The share of Sr replaced by Ca giving SrSi2 (I4_1/amd) a volume per atom of 22.02 Å³ (within 0.10 Å³) is sought. Each run uses r2SCAN in VASP 6.6.1. Runs are available only at 0, 25, 50, 75 and 100 %.

The first calculation, at 0 %, gives 22.83 Å³. Result of the first run is above the target. That run already sat at the limit of the range, so the search can only move one way. 50 % gives 21.72 Å³. Estimate by straight line: 36 %. Next run at 25 %: 22.27 Å³. No setting meets the tolerance. 25 % and 50 % are neighbouring settings and the target of 22.02 Å³ lies between their results, but neither is close enough. Closest: 25 %, at 22.27 Å³. Linear interpolation between the two reaches the target at about 36 %.